At which biaxial strain in the (001) plane does the volume per atom of LiCdAu2Pt4 (Pmmm) come to 15.93 Å³? The tolerance is 0.01 Å³. Runs are done with PET-MAD-S 1.6 in UPET 0.3.1. The choice is limited to -1.2, 0, +1.2 and +2.4 %. Runs at other settings are not possible.

Starting point: 0 %. Result: 16.02 Å³.

The result is too high. From physics, stretching a crystal usually gives it more volume. That points to −1.2 % as the next setting. −1.2 % gives 15.93 Å³.

This lies within the tolerance. The search ends.